The question is at which share of Se replaced by S the refractive index of BeSe (zinc blende) reaches 2.45, to within 0.01. Calculations with VASP 6.6.1 at the PBE level are used to answer it. Calculations are, however, available only at 0, 25, 50, 75 and 100 %, so the answer must be drawn from these settings alone.

At 25 %, the calculation yields 2.42.

The result lies below the target, but one run cannot indicate the direction to move. A second run at 0 % gives 2.45.

This falls within the tolerance, and the search concludes after two runs.